Strain normal to the plane of SrCaCd4Bi4 (P2/m) as a function of biaxial strain in the (001) plane

For SrCaCd4Bi4 (P2/m), we look for the biaxial strain in the (001) plane that gives a strain normal to the plane of -2.4 % within 0.3 %. The strain normal to the plane is calculated with PBEsol, using VASP. The available settings are -3, -1.5, +1.5 and +3 %. Values between them cannot be run.

Starting at +1.5 %, the calculation gives -1.2 %. The next run uses +3 % and gives -2.5 %. This choice follows from two facts: the value so far is too high, and a crystal that is stretched in a plane usually gets thinner across it. This lies within the tolerance around the target, and the search is complete after two runs. Interpolated between the runs, the setting that gives exactly -2.4 % is about +2.88 %.